Finding the share of Sb replaced by As that gives AlGaIn2Sb4 (Pmm2) a chosen transverse speed of sound

For AlGaIn2Sb4 (Pmm2), the transverse speed of sound depends on the share of Sb replaced by As. The search seeks a transverse speed of sound of 2.451 km/s, within 0.020 km/s. The calculations use VASP with LDA. The possible settings are 0, 25, 50, 75 and 100 %. Values between them were not calculated.

A first calculation at 0 % yields 2.174 km/s. A result that is too low at an extreme setting leaves settings on one side only. The search therefore continued with 25 %. This run gave 2.204 km/s. The last step went the right way but not far enough. The next run is at 75 %, further on. It gives 2.438 km/s. The value is within the tolerance of the target, so the search stopped.